Search among crystals that contain zinc for a given band gap

Search among 15 crystals that contain zinc for a band gap of 0.965 eV, tolerance 0.100 eV. Each candidate run separately with LDA in Quantum ESPRESSO. Relaxation was done separately, with PBEsol. Table of candidates with their known mean atomic mass:

| candidate | structure | mean atomic mass (u) |
|---|---|---|
| Zn4Te3Se | Pm | 90.41 |
| Zn3W | Cu3Au type | 95.00 |
| Mg2Zn3O5 | R3m | 32.47 |
| Zn2PF | R-3m | 45.18 |
| MgZnCd2Se4 | Amm2 | 78.80 |
| Li2ZnO2 | P-3m1 | 22.25 |
| Ca2MgZnPd | Imm2 | 55.25 |
| ZnFe2Ni3 | P4/mmm | 58.86 |
| Zn2HgO3 | R3 | 63.22 |
| ZnCdB4H16 | Cmm2 | 10.78 |
| Zn3GaN | Pm-3m | 55.97 |
| ZnCdGeO4 | Pmc2_1 | 44.92 |
| ZnCdSe2 | P3m1 | 83.93 |
| MgZn6HgS8 | P3m1 | 54.60 |
| ZnSe | zinc blende | 72.18 |

For crystals that contain zinc, a higher mean atomic mass mostly goes with a smaller band gap. That is from earlier results. We use it to pick the next candidate.

First calculation, Mg2Zn3O5: 1.333 eV.

The value is too high. With a higher mean atomic mass of 44.92 u, ZnCdGeO4 is next and gives 0.978 eV.

So this crystal meets the target of 0.965 eV. Search finished after two runs.